### Setting the volume per atom of TaSi2Ge2C (P3m1) by varying the biaxial strain in the (0001) plane

At what biaxial strain in the (0001) plane does the volume per atom of TaSi2Ge2C (P3m1) reach 16.906 Å³, to within 0.060 Å³? We answer this with PBE calculations in VASP 6.6.1. Since calculations could be done at -4.5, -3, -1.5 and 0 % only, the question must be answered among these values.

We begin at 0 % and obtain 17.997 Å³. -1.5 % is the next choice: the value is too high, and stretching a crystal usually gives it more volume. It yields 17.600 Å³. A straight line through the last two runs reaches the target at about -4.1 %. The nearest available setting is -4.5 %, which gives 16.888 Å³. We have thus reached 16.906 Å³ within the tolerance, and the search finishes here.